The strain along [001] under uniaxial stress required for the uniaxial stress of SnO (Pmn2_1) to reach 0.06 GPa, within a tolerance of 0.01 GPa, is located by a series of PBE+D3(BJ) runs in VASP 6.6.1. The search was confined to the discrete settings -1, -0.5, +0.5 and +1 %.

A value of −0.06 GPa results from the initial calculation at −0.5 %. The value obtained so far was too low. Since more stretching needs more tensile stress, the search was moved to +1 %, where 0.11 GPa was obtained.

A linear estimate from the last two runs places the target near +0.56 %, so the closest available setting, +0.5 %, is used next and yields 0.06 GPa. The target of 0.06 GPa is thus met at +0.5 %, with 0.06 GPa, after three runs.